# Search over share of Ca replaced by Mg for a target longitudinal speed of sound of CaS (rock salt)

We look for the share of Ca replaced by Mg that brings the longitudinal speed of sound of CaS (rock salt) to 7.2 km/s, to within 0.1 km/s, with PBEsol calculations run in VASP. Only 0, 25, 50, 75 and 100 % are available as settings for the runs.

We start at 25 % and obtain 6.8 km/s. That is too low, and one run does not show which way to go, so a second run follows at 0 %: 6.6 km/s. From a straight line through the last two points, the target lies at about 75 %. At 75 %, the nearest available setting, the run gives 7.2 km/s. The result is close enough to 7.2 km/s, and the search ends here.